### Target basal-plane Drude plasma energy for YC2 (I4/mmm): scan of pressure

The basal-plane Drude plasma energy of YC2 (I4/mmm) is to reach 6.599 eV within 0.020 eV. The pressure needed is found by calculations with r2SCAN in the unnamed code. Only the settings 0, 3, 6 and 12 GPa are available for runs.

Starting at 0 GPa, the result is 6.413 eV. 6 GPa is tried next, as the first run, made at the outermost setting, came out too low and left settings on one side only. Result: 6.665 eV. The runs at 0 GPa and 6 GPa bracket the target. Next, 3 GPa between them, giving 6.552 eV. No setting meets the target of 6.599 eV. The neighbouring settings 3 GPa and 6 GPa bracket it, but neither is within tolerance. Closest is 3 GPa with 6.552 eV. A linear interpolation reaches the target at about 4.2 GPa.